### Which of the crystals that contain nickel has the density we need

My goal was to find, among 14 crystals that contain nickel, one whose density comes to 8.508 g/cm³ within 0.200 g/cm³. I ran HSEsol calculations in the unnamed plane-wave code for one candidate at a time.

These are the candidates, each with its known mean atomic mass:

| candidate | structure | mean atomic mass (u) |
|---|---|---|
| Al2Ni5Cu | I4/mmm | 51.37 |
| GaNi5P | P4/mmm | 56.31 |
| Fe2NiPt5 | I4/mmm | 143.22 |
| Al3NiCuPt | P4mm | 66.38 |
| Zn2Ni5Cu | I4/mmm | 60.97 |
| NiS | NiAs type | 45.38 |
| Al3NiCuRu | Amm2 | 50.71 |
| BaNiCu2 | R3m | 80.78 |
| Al3NiCuRu | P4mm | 50.71 |
| AlNi | CsCl type | 42.84 |
| SrNiCl6 | R-3m | 44.88 |
| Ni3Mo | Pmmn | 68.01 |
| BaZn2Ni | R3m | 81.70 |
| Ca2Ni2O5 | P4/mmm | 30.84 |

For crystals that contain nickel, previous results suggest that a higher mean atomic mass tends to mean a higher density, and I picked candidates accordingly.

For Al2Ni5Cu, my first calculation, I got 7.905 g/cm³. That was too low. I tried GaNi5P next, with a mean atomic mass of 56.31 u, which is higher, and found 8.574 g/cm³. That makes this the crystal I was after, matching 8.508 g/cm³ closely enough.